The goal is a crystal with an ionisation energy of 7.796 eV, within 0.100 eV, from among 12 films that contain oxygen. Each candidate is computed separately using PBEsol in VASP. Earlier calculations give the mean nearest-neighbour distance for every candidate. The values are as follows.

```
candidate       crystal structure    film  mean nearest-neighbour distance (Å)
CsInO2(11-20)            P6_3/mmc   5.1 Å                               2.2665
MgO(110)                rock salt   6.0 Å                               2.0002
Zn3CdO4(010)                   Cm   5.0 Å                               1.9298
LiScO2(001)              P4_12_12   4.9 Å                               1.8959
GeSnO4(100)                  Cmmm   9.7 Å                               1.9103
ZnCdO2(11-20)                P3m1  10.1 Å                               1.9869
TiZnO3(0001)                  R-3   4.6 Å                               1.8817
Sr2LiReO6(100)               I4/m   5.5 Å                               1.8876
LiAlO2(11-20)                R-3m   4.2 Å                               1.8549
Sr2TiO4(001)               I4/mmm   6.3 Å                               2.1482
La2SO2(11-20)               P-3m1   4.0 Å                               2.3305
HfTiO4(010)                P2_1/m   7.7 Å                               1.8520
```

For films that contain oxygen, earlier results indicate that the ionisation energy is mostly lower where the mean nearest-neighbour distance is larger. This serves as a guide.

For the first candidate, La2SO2(11-20), the calculated ionisation energy is 4.607 eV. This is too low, so a crystal with a smaller mean nearest-neighbour distance is next: GeSnO4(100), with 1.9103 Å. It gives 7.775 eV. The target was 7.796 eV. This crystal meets it within the tolerance, so the search stops here.